Using HSE06 in VASP, we calculate the surface energy of 9 films with (110) faces one after another until one reaches 0.33 J/m² within 0.04 J/m².

The following table gives the mean nearest-neighbour distance of each candidate as obtained in earlier calculations.

```
candidate      crystal structure    film  mean nearest-neighbour distance (Å)
Mg3BN3(110)               P4/mmm   4.4 Å                                 1.74
SnS2(110)                  I-42d   6.1 Å                                 2.42
SiN2(110)                   Pa-3   9.4 Å                                 1.58
TaNO(110)                 P2_1/c   3.5 Å                                 1.91
Pb3TeSe2(110)               P2/m  11.4 Å                                 2.92
TlCl(110)              rock salt  11.2 Å                                 3.12
AlInP2(110)                I-42d   8.0 Å                                 2.38
CdZnS2(110)                I-42d   7.9 Å                                 2.34
MgZnSe2(110)               I-42d   6.2 Å                                 2.44
```

In earlier results for films with (110) faces, the surface energy is mostly lower where the mean nearest-neighbour distance is larger. This guides which candidate we examine next.

1. A first calculation for CdZnS2(110) gives 0.42 J/m².
2. This is too high, so we turn to a crystal with a larger mean nearest-neighbour distance: AlInP2(110), with 2.38 Å, gives 0.82 J/m².
3. For AlInP2(110), the value departs from the target instead of approaching it, so mean nearest-neighbour distance only partly guides the choice. We proceed with further candidates. Being above the target, this points to a crystal with a larger mean nearest-neighbour distance, and SnS2(110), at 2.42 Å, yields 0.36 J/m².

This crystal is the one sought, and the search ends.